## Which of the crystals that contain lithium reaches the wanted minimum direct gap

Among 11 crystals that contain lithium, the one with a minimum direct gap of 4.380 eV, within 0.100 eV, was sought by calculating one candidate after another with PBEsol in CP2K. The geometries were taken from an earlier relaxation with r2SCAN.

The mean atomic mass, already known for each candidate, is listed in the following table.

| candidate | mean atomic mass (u) |
|---|---|
| Ca2LiReO6 (Fm-3m) | 36.93 |
| LiNbO3 (R3c) | 29.57 |
| Li2ZrTeO6 (R3) | 32.87 |
| Li2HfTeO6 (R3) | 41.60 |
| LiTaO3 (R-3c) | 47.18 |
| Ba2LiReO6 (Fm-3m) | 56.38 |
| Li3BrO (Pm-3m) | 23.34 |
| Li7TaO6 (R3) | 23.25 |
| LiAsF6 (R-3) | 24.48 |
| Li4AlGa3O8 (P1) | 24.49 |
| CaLi2Ta2O7 (I4/mmm) | 43.99 |

Earlier results for crystals that contain lithium show that those with a higher mean atomic mass mostly have a smaller minimum direct gap, and this guided the choice of candidates.

The search begins with Li2ZrTeO6, which gives a minimum direct gap of 3.418 eV.

As the result falls short of the target, Li7TaO6, with a lower mean atomic mass of 23.25 u, is calculated next and gives 4.730 eV.

The two most recent results, joined by a straight line, point to a mean atomic mass near 25.82 u, and Li4AlGa3O8, with 24.49 u the closest of those left, gives 3.580 eV.

The value is too low, which points to a crystal with a lower mean atomic mass, and Li3BrO, whose mean atomic mass is 23.34 u, yields 4.261 eV.

After four runs, the search closes without finding the crystal. The rule that guided it, applied to the values obtained, calls for a mean atomic mass from 23.25 u to 23.34 u, but no remaining candidate has a mean atomic mass in that range. The closest value came from Li3BrO, which gave 4.261 eV.